Here we search for the pressure that brings the volume per atom of SnAs (rock salt) to 22.2 Å³, to within 0.1 Å³. Each trial is a calculation with PET-OMAD-S in UPET. Only 0, 1, 2, 3 and 4 GPa are available as settings for the runs, and any answer must be chosen from among them.

We begin with a first run at 0 GPa, which gives 23.3 Å³.

With a value that is too high, we can use what physics tells us to pick the next setting. In this case pressure lowers the volume per atom, which points toward 2 GPa, and that setting gives 22.7 Å³.

Using a straight line through the last two points, we estimate that the target lies at about 3.7 GPa. The run at 4 GPa, the nearest available setting, yields 22.1 Å³.

With 22.1 Å³ at 4 GPa, we have reached the target of 22.2 Å³. The search took three runs.